The question here is at which biaxial strain in the (0001) plane the band gap of HfS2 (CdI2 type) reaches 0.964 eV, within 0.010 eV. Calculations with PBE+D3(BJ) in VASP answer it. One thing to be aware of is that the setting cannot be varied freely. Runs are possible at -2, -1, 0, +1 and +2 % and at no other values.

Starting at 0 %, the value is 0.862 eV. Since the result falls short and one run says nothing about the direction, the next step is simply a test at -1 %. That gives 0.801 eV.

From the last two runs, a linear estimate gives about +1.7 %. Taking the nearest available setting, +2 %, the result is 0.968 eV. That is close enough to 0.964 eV, so no further runs were needed.